I am searching 13 crystals of space group I4_1/amd for a band gap of 5.29 eV, within 0.10 eV, calculating one candidate at a time with LAK in VASP. The structures are not relaxed at this level. I took them from a PBE relaxation done beforehand.

Candidates with their mean atomic mass, known in advance:

| candidate | mean atomic mass (u) |
|---|---|
| YGaN2 | 46.66 |
| SrSi2 | 47.93 |
| LiAg | 57.41 |
| ScPO4 | 23.32 |
| NaLaO2 | 48.47 |
| LaSi2 | 65.03 |
| InAlN2 | 42.45 |
| Ge | 72.63 |
| YScN2 | 40.47 |
| GdVO4 | 45.36 |
| GaAlN2 | 31.18 |
| YAlN2 | 35.98 |
| Mo2P | 74.29 |

For crystals of space group I4_1/amd, earlier results suggest that when the mean atomic mass is higher, the band gap is mostly smaller. That guides my next pick. The first candidate is YGaN2, and its band gap comes out as 2.31 eV. That falls short, so I went to a lower mean atomic mass with ScPO4 (23.32 u): 5.26 eV. That matches 5.29 eV within tolerance, so I have my crystal.